The question is at which biaxial strain in the (001) plane the minimum direct gap of GaB5P6 (Cm) comes to 0.378 eV, within 0.010 eV. It was answered by calculations with GFN1-xTB using tblite 0.8.0. Only the values -0.75, 0, +0.75 and +1.5 % can be sampled in the calculations.

Initially, a value of 0.586 eV was obtained at 0 %. The result exceeds the target. Since one run cannot indicate the direction, a further run was made at +0.75 %, which yielded 0.489 eV. According to a straight line through the two latest results, the target lies at about +1.61 %. At +1.5 %, the nearest possible setting, 0.376 eV was obtained. The value agrees with the target of 0.378 eV within the tolerance, and the search was therefore stopped after three runs.